### Control of mean nearest-neighbour distance in GaAlSb2 (P-4m2) by biaxial strain in the (001) plane

At what biaxial strain in the (001) plane does the mean nearest-neighbour distance of GaAlSb2 (P-4m2) reach 2.690 Å, within 0.002 Å? Calculations with r2SCAN in VASP are used to answer this. Calculations are available only at -1.2, 0, +1.2 and +2.4 %.

We start at +1.2 %, which gives 2.678 Å. The value so far is too low. Since stretching a crystal usually moves its atoms apart, the next setting is +2.4 %, which gives 2.690 Å. With this result inside the tolerance, the search is complete after two runs.